This search asks which biaxial strain in the (0001) plane gives Al2O3 (R-3c) a volume per atom of 8.68 Å³, within 0.02 Å³. The calculations are done with PBEsol in VASP. Runs can be done at -0.8, 0, +0.8 and +1.6 %, but not at any setting in between or beyond.

We start at 0 % and get 8.56 Å³.
Physics helps here: stretching a crystal usually gives it more volume. As the current value is too low, we move to +0.8 %. The result is 8.67 Å³.
This lies within the tolerance, and we stop here after two runs.